Calculations with r2SCAN, run in VASP 6.6.1, are used here to find which of 9 crystals of space group Cm that contain nitrogen has a mean nearest-neighbour distance of 2.357 Å, within a tolerance of 0.030 Å, testing one candidate at a time. The mean atomic mass of every candidate is already known and is listed in the table below.

| candidate | mean atomic mass (u) |
|---|---|
| In3SbAsN | 92.5 |
| Al5InN6 | 27.8 |
| B4AsN3 | 20.0 |
| Ta2Nb2CN3 | 75.2 |
| AlBSbN | 43.4 |
| Sc5AlInN7 | 33.2 |
| TaNb3As2N2 | 79.7 |
| Ga4B2Sb3N3 | 59.0 |
| ScAl2B5N8 | 16.6 |

Among crystals of space group Cm that contain nitrogen, a higher mean atomic mass has mostly gone together with a larger mean nearest-neighbour distance in earlier results, and the search makes use of this.

We start with Ta2Nb2CN3. Its mean nearest-neighbour distance is 2.160 Å. This is too low, so the next candidate should have a higher mean atomic mass: In3SbAsN, with 92.5 u. It gives 2.397 Å. The result is above the target. Turning to a crystal with a lower mean atomic mass, we pick TaNb3As2N2 (79.7 u) and get 2.346 Å. That result lies within the tolerance, which makes this crystal the one being sought. The search ends after three runs.